Calculations with r2SCAN in VASP 6.6.1 tell us at which biaxial strain in the (0001) plane the volume per atom of Ga3PN2 (P3m1) equals 14.600 Å³ within 0.040 Å³. The available runs use -1.2, 0, +1.2 and +2.4 %, and nothing lies in between.

A first run at 0 % returns 14.081 Å³. So far the value is too low. We know that stretching a crystal usually gives it more volume. This points to +2.4 % as the next setting, and it yields 14.608 Å³.

The search ends here, since the result matches 14.600 Å³ within the tolerance. Between the runs, the value would equal 14.600 Å³ exactly at about +2.36 %.